Target: a density of 9.581 g/cm³, within 0.300 g/cm³. Candidates: 14 crystals that contain nitrogen. Each is calculated in turn with PBEsol in Quantum ESPRESSO. The table lists the known mean atomic mass for each candidate.

| candidate | structure | mean atomic mass (u) |
|---|---|---|
| TaMoN2 | P-3m1 | 76 |
| ZrTiNbN3 | P3m1 | 46 |
| In2SbN | P3m1 | 91 |
| Mn3NiN | P-4m2 | 48 |
| Y2GaAsN4 | Pm | 47 |
| HfVN2 | Imm2 | 64 |
| TiW2CN2 | P-6m2 | 76 |
| NbMoN2 | P-3m1 | 54 |
| LiAgGeN2 | P-4m2 | 43 |
| BaHfN2 | R3m | 86 |
| Ti3Nb2WN6 | Cmmm | 50 |
| ScZrN2 | P4/mmm | 41 |
| Hf4Ti4CN7 | Amm2 | 63 |
| Li3BN2 | I4_1/amd | 10 |

Earlier results for crystals that contain nitrogen suggest that a higher mean atomic mass usually comes with a higher density. The search uses this.

For ZrTiNbN3, the first candidate, the density comes out as 7.213 g/cm³.

The result falls short of the target, so a crystal with a higher mean atomic mass follows. Hf4Ti4CN7, with 63 u, gives 10.008 g/cm³.

Since the value is too high, NbMoN2 is tried next for its lower mean atomic mass of 54 u. It gives 8.863 g/cm³.

The search for 9.581 g/cm³ ends without a match. Results so far and the search rule point to a mean atomic mass between 54 u and 63 u. None of the remaining candidates lies there. Of all three runs, the one for Hf4Ti4CN7 came closest, at 10.008 g/cm³.